# A crystal of required exciton binding energy, sought among crystals of two elements

This entry seeks a crystal with an exciton binding energy of 1.7 eV, within 0.1 eV, among 9 crystals of two elements. Each candidate is calculated in turn with G0W0+BSE, using VASP 6.6.1. Structural relaxation had been carried out earlier with r2SCAN. For each candidate, the energy of the first bright exciton has already been calculated. The values are as follows.

| candidate | structure | first bright exciton (eV) |
|---|---|---|
| SiS2 | I-42d | 4.7 |
| LiN3 | C2/m | 6.8 |
| Al2O3 | Cmc2_1 | 6.3 |
| MgO | rock salt | 7.3 |
| GeO2 | P3_121 | 5.8 |
| MgF2 | rutile | 10.1 |
| Al2O3 | C2/m | 7.2 |
| MgO | R-3m | 6.2 |
| SiSe2 | I-42d | 3.8 |

For crystals of two elements, earlier calculations indicate that the exciton binding energy is mostly larger where the energy of the first bright exciton is higher. The selection of candidates follows this trend. For MgO (rock salt), the first candidate, the exciton binding energy comes out at 0.6 eV. With the result below the target, MgF2 follows, having an energy of the first bright exciton of 10.1 eV, which is higher. Its result is 1.6 eV. As the value meets the target of 1.7 eV within the tolerance, the search ends with this crystal.